We're searching for the biaxial strain in the (001) plane that gives Na4BrCl3 (Pm-3m) a density of 2.382 g/cm³, plus or minus 0.009 g/cm³, by running r2SCAN+D3(BJ) in VASP at several settings. Runs exist for 0, +1.5, +3 and +4.5 %. Those are the only settings we can pick from.

Our first setting is 0 %, and it gives 2.570 g/cm³.

The current value is too high. It is known that stretching a crystal usually lowers its density. Following that, the next setting is +3 %, with a result of 2.446 g/cm³.

Using a straight line through the two latest runs, we'd expect the target at about +4.5 %. We run the nearest setting, +4.5 %, and get 2.388 g/cm³.

This is close enough to the target of 2.382 g/cm³, and we can stop.